The task: find the share of Zr replaced by Sc at which ZrB2 (P6/mmm) has a density of 4.56 g/cm³, give or take 0.10 g/cm³. Each trial is a PET-OMAD-S calculation run in UPET. The available settings are limited to 0, 33.3, 66.7 and 100 %.

As a starting point we take 0 %, which gives 6.20 g/cm³. We began at one end of the range and got a value above the target. The search can only continue in one direction now. Trying 33.3 % gives 5.40 g/cm³. The last two runs define a straight line that meets the target at around 68 %. At 66.7 %, the closest setting, we get 4.58 g/cm³. We are within the tolerance now, and the search stops.